Search log for MoSeS (R3m): which biaxial strain in the (0001) plane gives a band gap of 0.89 eV, with a tolerance of 0.01 eV? Each point is a GLLB-SC calculation in GPAW. For the structures, a prior PBE+D3(BJ) relaxation was used. Available settings for the runs: -2, -1, 0, +1 and +2 %, and no others.

At 0 %, the first calculation returns 1.09 eV. That is too high, and one run does not show which way to move, so a second run goes at -2 %. It gives 1.18 eV.

Next comes +1 %, on the other side, because the previous step led away from the target. It yields 1.06 eV. Going further in the same direction, to +2 %, gives 0.89 eV, since the last step did not go far enough. Done after four runs: +2 % gives 0.89 eV, close enough to 0.89 eV.

All runs described above are listed below in the order they were made.

```
strain (%),band gap (eV)
0,1.09
-2,1.18
1,1.06
2,0.89
```